Which of 10 crystals of space group P-6m2 has an effective electron mass of 0.37 mₑ, to within 0.02 mₑ? To answer this, the effective electron mass is calculated candidate by candidate with r2SCAN+D3(BJ), using VASP.

Earlier calculations provide the band gap for every candidate, and these values are collected in the table below.

```
candidate  band gap (eV)
AlInTe2            1.012
Al2GaB3N6          1.252
In2TeSe            0.400
GaBN2              1.666
W3MoS8             0.938
AlSe               1.541
GaInTeSe           0.721
GaInTe2            0.627
GaS                1.949
MgZnO2             1.813
```

Since earlier results for crystals of space group P-6m2 show a larger effective electron mass mostly accompanying a larger band gap, this relation serves as a guide in the search. We begin with Al2GaB3N6, and the calculation gives 0.85 mₑ. Since the result lies above the target, we turn to a crystal with a smaller band gap, namely In2TeSe at 0.400 eV. It gives 0.10 mₑ. From the last two results on a straight line, the target lies at about 0.707 eV in band gap. The run on GaInTeSe (0.721 eV) gives 0.12 mₑ. The result is below the target, so we continue with AlInTe2, a candidate with a larger band gap (1.012 eV), and obtain 0.37 mₑ. With this value inside the tolerance, the crystal sought has been found, and the search ends after four runs.